This section determines the biaxial strain in the (0001) plane for which the mean nearest-neighbour distance of BaCo2AsPO8 (R3) is 1.7935 Å within 0.0007 Å. All runs use PET-OMat-S in UPET. Runs are available at -3, -2, -1 and 0 % and at no intermediate or further settings.

The run at 0 % is the first and gives 1.8077 Å.
The result so far is too high. Since stretching a crystal usually moves its atoms apart, the next run used -2 %, which gave 1.7984 Å.
A linear estimate from the last two results gives about -3.1 %. The closest setting that can be used is -3 %, and it gives 1.7939 Å.
Since this is close enough to 1.7935 Å, the search is complete.